Here is how I searched the 10 films that contain chlorine for one with an ionisation energy of 7.3 eV, to within 0.1 eV. Each ionisation energy was calculated separately with LDA in CP2K. For each candidate, the band gap is known from earlier calculations. Here they are:

| candidate | crystal structure | film | band gap (eV) |
|---|---|---|---|
| CuCl(11-20) | wurtzite | 5.6 Å | 2.01 |
| CsICl2(11-20) | R-3m | 9.0 Å | 1.79 |
| KClO3(010) | – | 8 Å, O at the surface | 4.82 |
| KCl(001) | rock salt | 18.7 Å | 5.04 |
| K3S2Cl3O7(010) | – | 8 Å, S at the surface | 3.34 |
| KClO4(001) | – | 7 Å, O at the surface | 5.42 |
| KSClO3(001) | – | 7 Å, S at the surface | 2.18 |
| Ca3Cl2F4(111) | – | 9 Å, Cl at the surface | 5.54 |
| CaCl2(311) | fluorite | 10.0 Å | 4.86 |
| CdBiS2Cl(001) | Pnma | 6.3 Å | 0.98 |

Earlier results for films that contain chlorine show that those with a larger band gap mostly have a higher ionisation energy, and I used this to guide the choice. The search began with K3S2Cl3O7(010), at 6.1 eV. That is too low, so next I took a crystal with a larger band gap: KCl(001), whose band gap is 5.04 eV. It gave 6.4 eV. The value fell short, so I went on to Ca3Cl2F4(111), whose band gap of 5.54 eV is larger. It came out at 9.1 eV. The last two results, joined by a straight line, point to a band gap of about 5.21 eV. Among the remaining crystals KClO4(001) is closest, with 5.42 eV, and it gave 7.5 eV. We have now finished four runs without finding a suitable crystal. Taken together, the search rule and the results suggest a band gap somewhere between 5.04 eV and 5.42 eV, with 7.3 eV as the value we were after, but there is no candidate left to try in that range. For reference, the closest value came from KClO4(001), which gave 7.5 eV.